Matching a wanted band gap among crystals that contain tellurium

Among 13 crystals that contain tellurium, we look for one with a band gap of 1.80 eV, within 0.07 eV. The band gap is calculated with WC in GPAW for one candidate after another. The crystal structures used here had been relaxed beforehand with r2SCAN. The following table gives the mean atomic mass of all candidates, known before the search begins.

\begin{tabular}{lrr}
\hline
candidate & structure & mean atomic mass (u) \\
\hline
CaCu2GeTe4 & I-42m & 93.8 \\
GeSnBiSb3Te8 & Pm & 127.6 \\
SnPb2Te2Se & Imm2 & 144.5 \\
Be5HgTe6 & Cm & 84.3 \\
ZrPdTe4 & P-3m1 & 118.0 \\
HgZnTe2 & R3m & 130.3 \\
GeTe & rock salt & 100.1 \\
GaGeSnSb3Te8 & Pm & 117.7 \\
Ga4Te2Se3S & Cm & 80.3 \\
AlAgTe2 & I-42d & 97.5 \\
Mg3CdTeS3 & P3m1 & 51.1 \\
WTeO6 & Cmmm & 50.9 \\
NaTeHO4 & P2\_1/c & 30.8 \\
\hline
\end{tabular}

To choose the next candidate, we use a trend seen in earlier results for crystals that contain tellurium: where the mean atomic mass is higher, the band gap is mostly smaller.

We begin with Mg3CdTeS3, for which the calculation gives 0.88 eV. The value lies below the target. Moving to a lower mean atomic mass, we calculate NaTeHO4, whose mean atomic mass is 30.8 u, and get 2.49 eV. The last two results, joined by a straight line, reach the target at a mean atomic mass of roughly 39.5 u. WTeO6, with 50.9 u, is the nearest candidate left, and its result is 1.21 eV. After three runs, the search ends without a match. Taken together, the results so far and the rule that guided the search place the wanted crystal at a mean atomic mass between 30.8 u and 50.9 u, yet none of the untried candidates falls in that range. The closest result was that of WTeO6, at 1.21 eV.